Determination of the pressure at which TiAu (CsCl type) reaches a target density

Objective: find the pressure at which the density of TiAu (CsCl type) reaches 12.040 g/cm³ within 0.060 g/cm³. Each run is a CHGNet 0.3.0 calculation in the chgnet package. Runs are available only at the following settings: 0, 2.5, 5 and 7.5 GPa.

The first run is made at 2.5 GPa and gives 11.930 g/cm³. Because pressure raises the density, and the value obtained so far is too low, the search moves to 7.5 GPa. This run gives 12.417 g/cm³. Bracket: 2.5 GPa to 7.5 GPa. Next setting: 5 GPa. Result: 12.235 g/cm³. No available setting meets the tolerance. The target of 12.040 g/cm³ falls between the results for 2.5 GPa and 5 GPa, which are adjacent settings. Closest result: 11.930 g/cm³, with 2.5 GPa. A straight line between the two results gives the target at approximately 3.4 GPa.